Target: an electron affinity of 2.026 eV, within 0.200 eV, for one of 14 films with (001) faces. Calculations are done one at a time with PBE in GPAW.

Known band gap values for the candidates, from earlier calculations:

```
candidate      crystal structure                     film  band gap (eV)
Cs2KI3(001)                    –  11 Å, Cs at the surface          3.834
MgTi2O5(001)                Cmcm                   15.2 Å          2.199
CaWO4(001)                I4_1/a                    5.8 Å          4.228
Bi2Se3(001)                 Pnma                   17.1 Å          0.999
Si3GeO8(001)                Immm                    9.2 Å          2.101
CdSbS2Cl(001)               Pnma                   19.2 Å          0.904
SiGe2(001)                  Cmcm          9.9 Å, H-capped          0.505
SiGe(001)                   Pnma         10.3 Å, H-capped          0.713
SiGeO4(001)                 P2/c                    9.3 Å          3.127
MgH2(001)                 rutile                   12.0 Å          3.408
LuNbO4(001)                 P2_1                   10.7 Å          2.503
ZnSnO3(001)                 C2/m                   15.3 Å          1.635
RbBH4(001)                     –   10 Å, H at the surface          5.596
Na3HF2(001)                 C2/m                    6.3 Å          4.033
```

Earlier results for films with (001) faces show that those with a larger band gap mostly have a smaller electron affinity. This guides the choice. Run 1 is Na3HF2(001). Result: 0.778 eV. To bring the value up, SiGeO4(001) is chosen (band gap 3.127 eV, smaller). Result: 4.310 eV. A straight line through the last two results puts the target at a band gap of about 3.713 eV. Nearest among those left is Cs2KI3(001) (3.834 eV), which gives 1.145 eV. By a straight-line estimate the target lies at a band gap of about 3.637 eV. Next is MgH2(001) (3.408 eV), the closest left: 2.037 eV. MgH2(001) meets the target with 2.037 eV, after four runs.